At which pressure does the lattice parameter a of Mg2ZnC3N6 (C2/m) come to 5.3663 Å, within 0.0200 Å? I answered this with BEEF-vdW calculations in VASP 6.6.1. The settings are limited to 0, 4, 8 and 16 GPa, so any run has to use one of them.

My first run was at 0 GPa. It gave 5.7314 Å. The value so far is too high. Since pressure usually shortens the lattice parameters, I moved to 4 GPa, which gave 5.6251 Å. Drawing a straight line through the last two results, I expected the target near 13.7 GPa. The closest setting I could use was 16 GPa, which gave 5.3649 Å. Since this lies within the tolerance, no further runs were needed. The search took three runs in total.